# Screening point defects in crystals that contain gallium for a target change in volume per atom

Which of 14 point defects in crystals that contain gallium has a change in volume per atom of -1.40 %, within 0.10 %? The change in volume per atom is calculated with PBE+D3(BJ) in the unnamed plane-wave code, one candidate at a time. For each candidate, the distance to the site's neighbours from earlier calculations is as follows.

\begin{tabular}{lrrr}
\hline
candidate & crystal structure & defect & mean distance to neighbours (Å) \\
\hline
GaSe & R3m & Bi-doped, +2\% biaxial strain in the (0001) plane, cell of 28 atoms & 2.68 \\
Ga8Se7S & Cm & Al-doped, cell of 32 atoms & 2.40 \\
Ga3InSe3S & P3m1 & P-doped, cell of 32 atoms & 2.33 \\
Ga3InSe4 & P3m1 & Sb-doped, cell of 32 atoms & 2.84 \\
Ga3InSe2S2 & P3m1 & Al-doped, cell of 32 atoms & 2.35 \\
Ga3InTeSe3 & P3m1 & Si-doped, cell of 32 atoms & 2.41 \\
Ga3InTe2Se2 & P3m1 & 11.1\% Sn & 2.68 \\
GaS & R-3m & As-doped, +2.4\% biaxial strain in the (0001) plane, cell of 64 atoms & 2.43 \\
Ga4Te2SeS & P3m1 & Ge-doped, cell of 32 atoms & 2.62 \\
Ga2In2Se3S & P3m1 & P-doped, cell of 32 atoms & 2.38 \\
Ga3InS4 & P3m1 & Zn-doped, cell of 32 atoms & 2.36 \\
GaIn3Se4 & Cm & Pb-doped, +1\% biaxial strain in the (10-10) plane, cell of 32 atoms & 2.86 \\
Ga3In3Te4Se2 & Cm & As-doped, cell of 36 atoms & 2.57 \\
Ga2In2TeSe3 & P3m1 & Si-doped, cell of 32 atoms & 2.45 \\
\hline
\end{tabular}

The choice is guided by earlier results for point defects in crystals that contain gallium: where the distance to the site's neighbours is larger, the change in volume per atom is mostly larger as well. Ga3InTe2Se2 with 11.1% Sn is run first and yields 0.10 %. That is too high, so a crystal with a smaller distance to the site's neighbours is next: As-doped GaS, at 2.43 Å. It gives -0.69 %. Too high. Next comes P-doped Ga3InSe3S, with a smaller distance to the site's neighbours of 2.33 Å, giving -1.42 %. This is the crystal that was sought, and the search ends.